## Determination of the strain along [0001] under uniaxial stress at which AlSn (WC type) attains a specified mean nearest-neighbour distance

Calculations with PET-OMAD-S in UPET are carried out at several values of the strain along [0001] under uniaxial stress until the mean nearest-neighbour distance of AlSn (WC type) lies within 0.001 Å of 2.897 Å. The settings open to calculation are restricted to -4.5, -3, -1.5 and 0 %.

A first run at 0 % gives 2.900 Å.

The search has so far produced a value that is too high. Because stretching a crystal usually moves its atoms apart, it proceeds to -3 %, where the result is 2.893 Å.

A linear estimate from the last two results places the target near -1.3 %. The closest setting that can be used is -1.5 %, which yields 2.897 Å.

The result meets the target within the tolerance, and the search stops here, after three runs.